We search 12 crystals of four elements for a minimum optical phonon frequency of 66.11 cm⁻¹, within 2.00 cm⁻¹, and calculate the minimum optical phonon frequency for one candidate at a time with SevenNet-l3i5 in SevenNet.

Earlier calculations give the bulk modulus of each candidate, as listed below.

```
candidate	structure	bulk modulus (GPa)
Ti3CrC2N2	Cmmm	260
Al2Ga2InAs5	Imm2	59
Cs4PtRuF12	P-3m1	17
Ti2NiPt3Si2	Pm	143
Zr2Hf2C3N	R-3m	232
ScFeBi2O6	R3	104
MgBeGe2As4	I-4	57
CuAgHgI4	P222	13
MnFe2Ni7Pd2	Pmm2	168
YIn2BiO6	P-3m1	131
MgHg2SeS2	P3m1	46
Ba2TiPbO6	Amm2	90
```

Earlier results show a trend for crystals of four elements. When their bulk modulus is higher, their minimum optical phonon frequency is mostly higher as well, so I let this guide the choice.

The first candidate is YIn2BiO6, and its minimum optical phonon frequency is 42.00 cm⁻¹. The value falls short of the target. We therefore try Zr2Hf2C3N, which has a higher bulk modulus of 232 GPa, and obtain 81.66 cm⁻¹. We fit a straight line to the last two results and obtain a bulk modulus of about 192 GPa for the target. The closest remaining candidate, MnFe2Ni7Pd2 with 168 GPa, gives 67.37 cm⁻¹. The result falls within the tolerance, so this is the crystal the search is after.